## Screening of crystals that contain tungsten for a target density of states near the Fermi level

This section searches 11 crystals that contain tungsten for one with a density of states near the Fermi level of 0.607 states/eV per atom to within 0.020 states/eV per atom, calculating the density of states near the Fermi level of each candidate in turn with r2SCAN in GPAW 26.7.0.

For each candidate, the mean nearest-neighbour distance from earlier calculations is as follows.

```
candidate,mean nearest-neighbour distance (Å)
PtIrRuW (Pmm2),2.7029
TaNb3W4 (Cmmm),2.7508
CaWO3 (cubic perovskite),2.1316
WN (rock salt),2.1661
WB (Cmcm),2.0926
HfTaWC3 (I4mm),2.2195
PtRhW6 (P4/mmm),2.7959
TaNbW2C4 (P2/m),2.1954
Rb2WCl6 (Fm-3m),2.6256
TaAgW3 (Cm),2.7184
W3Si5Ge (Cm),2.5983
```

The selection uses a trend seen in earlier results for crystals that contain tungsten: a larger mean nearest-neighbour distance mostly comes with a higher density of states near the Fermi level. Starting with HfTaWC3 gives 0.316 states/eV per atom. Too low. Moving to a larger mean nearest-neighbour distance, W3Si5Ge (2.5983 Å) is calculated next and gives 0.077 states/eV per atom. The rule fails for W3Si5Ge, whose result is further from the target. The mean nearest-neighbour distance is not all that counts. Since the result falls short of the target, the search turns to PtRhW6, whose mean nearest-neighbour distance is larger, at 2.7959 Å. Its result is 0.832 states/eV per atom. By a linear estimate, the target corresponds to a mean nearest-neighbour distance of roughly 2.7370 Å. Of those left, TaNb3W4, at 2.7508 Å, is the closest and yields 0.677 states/eV per atom. Linear estimate from the last two points: target at a mean nearest-neighbour distance of about 2.7304 Å. Closest remaining candidate: TaAgW3, at 2.7184 Å. Result: 0.617 states/eV per atom. With a deviation from 0.607 states/eV per atom inside the tolerance, this crystal is the one sought.